**Crystals of space group I4/mmm: picking a crystal with the desired elastic constant C13**

The target is an elastic constant C13 of 207.35 GPa, with a tolerance of 6.00 GPa, among 15 crystals of space group I4/mmm. Each candidate is calculated separately with PBEsol in the unnamed code. The table lists the formation energy for each candidate, as obtained in earlier calculations.

| candidate | formation energy (eV/atom) |
|---|---|
| Ta8Co | -0.02 |
| Hf4CN3 | -1.71 |
| Ta3Cu2 | 0.03 |
| SrGe4 | -0.24 |
| Zr3HfN4 | -1.92 |
| AgRu3 | 0.54 |
| Sr2Ti2P2OF2 | -2.46 |
| Nb2VCN2 | -0.96 |
| TaNb2 | -0.01 |
| TaAs2 | -0.32 |
| RbO2 | -0.83 |
| Ba8Bi4H2O | -1.16 |
| Ti2GaCu | -0.33 |
| Ta8Pd | -0.09 |
| TiMo8 | -0.09 |

Earlier results for crystals of space group I4/mmm show that those with a higher formation energy mostly have a higher elastic constant C13. That guides the choice of the next candidate.

I started with Ta8Pd and got an elastic constant C13 of 167.04 GPa.

Since the value falls short, a candidate with a higher formation energy comes next. That is AgRu3 (0.54 eV/atom), which gives 210.27 GPa.

That is within the tolerance, so this crystal is the one being looked for.